## Screening bismuth-doped crystals for a target change in volume per atom

Which of 11 bismuth-doped crystals has a change in volume per atom of 1.03 %, within 0.10 %? The candidates are calculated one by one with r2SCAN+D3(BJ)-ATM in the unnamed plane-wave code.

Earlier calculations provide the distance to the site's neighbours for each candidate, as given in the following table.

| candidate | crystal structure | defect | mean distance to neighbours (Å) |
|---|---|---|---|
| Mo4Se3S5 | P3m1 | Bi-doped, cell of 36 atoms | 2.8838 |
| Sr3Ti2O7 | I4/mmm | Bi-doped, cell of 48 atoms | 2.1441 |
| InSiTe3 | P-31m | Bi-doped, cell of 30 atoms | 2.6558 |
| ZrHf2Se6 | C2/m | Bi-doped, cell of 54 atoms | 3.0244 |
| MgGeP2 | I-42d | Bi-doped, cell of 40 atoms | 2.7576 |
| Sb2AsS2 | C2/m | Bi-doped, cell of 30 atoms | 2.8614 |
| TiSe2 | CdI2 type | Bi-doped, cell of 27 atoms | 2.9501 |
| ScTaO4 | P2/c | Bi-doped, cell of 24 atoms | 2.0960 |
| In2Ge2O7 | C2/m | Bi-doped, cell of 33 atoms | 2.0796 |
| ZrSn2SeS5 | P3m1 | Bi-doped, cell of 36 atoms | 3.0221 |
| Cu2O | Pn-3m | Bi-doped, cell of 24 atoms | 2.3341 |

The choice is guided by earlier results for bismuth-doped crystals, in which those with a larger distance to the site's neighbours mostly have a smaller change in volume per atom.

A first calculation for Bi-doped Cu2O yields 6.07 %. This is too high, so a crystal with a larger distance to the site's neighbours is taken next: Bi-doped ZrHf2Se6, whose distance to the site's neighbours is 3.0244 Å. It gives 0.77 %. A straight line through the last two results puts the target at a distance to the site's neighbours of about 2.9905 Å. Of those left, Bi-doped ZrSn2SeS5 comes nearest (3.0221 Å), and it gives 0.98 %. The search is complete, since this crystal meets the target, 1.03 %.